### A wanted elastic constant C11 sought among crystals that contain silicon

Which of 14 crystals that contain silicon has an elastic constant C11 of 101 GPa, within 10 GPa, is determined with PET-MAD-S 1.6 in UPET, the elastic constant C11 being calculated for one candidate at a time. Earlier calculations give the following values of the mean nearest-neighbour distance for the candidates.

| candidate | structure | mean nearest-neighbour distance (Å) |
|---|---|---|
| SiPbP2 | I-42d | 2.4250 |
| Pt4Si3Ge3 | P-6m2 | 2.5046 |
| MgSiN2 | P3m1 | 1.7790 |
| Na2SrSiS4 | I-42m | 2.3928 |
| Si3SnSe8 | P-4 | 2.3072 |
| SiGe3 | P-4m2 | 2.4206 |
| HfSi2C3 | P3m1 | 1.9237 |
| Si4Ge7Sn | P3m1 | 2.4335 |
| Si3Sb4 | I-43d | 2.6217 |
| HfSi4C5 | P3m1 | 1.9133 |
| HfMoSiN | R3m | 2.2733 |
| Si3GeSn2 | I-4m2 | 2.5214 |
| Si4GeSn5 | R3m | 2.5633 |
| SiSnPb | P3m1 | 2.6978 |

Among crystals that contain silicon, a lower elastic constant C11 is mostly seen where the mean nearest-neighbour distance is larger, according to earlier results. This guides the selection. For HfSi4C5, taken first, the elastic constant C11 is found to be 404 GPa. The value lies above the target. The next candidate, Si3Sb4, has a larger mean nearest-neighbour distance (2.6217 Å) and yields 44 GPa. The last two results, joined by a straight line, suggest a mean nearest-neighbour distance of about 2.5095 Å. Among those left, Pt4Si3Ge3 (2.5046 Å) is closest, and it gives 173 GPa. With a straight line through the last two results, the target is placed at a mean nearest-neighbour distance of about 2.5700 Å. Of the candidates left, Si4GeSn5 is nearest, at 2.5633 Å, and the result is 88 GPa. From a linear estimate through the last two results, the target corresponds to a mean nearest-neighbour distance of about 2.5543 Å. The closest remaining candidate is Si3GeSn2, with 2.5214 Å, which yields 113 GPa. The search ends without a match. The mean nearest-neighbour distance of the wanted crystal is placed between 2.5214 Å and 2.5633 Å by the results so far and by the rule that guided the search. None of the candidates not yet tried lies in that range. Closest was Si3GeSn2, at 113 GPa.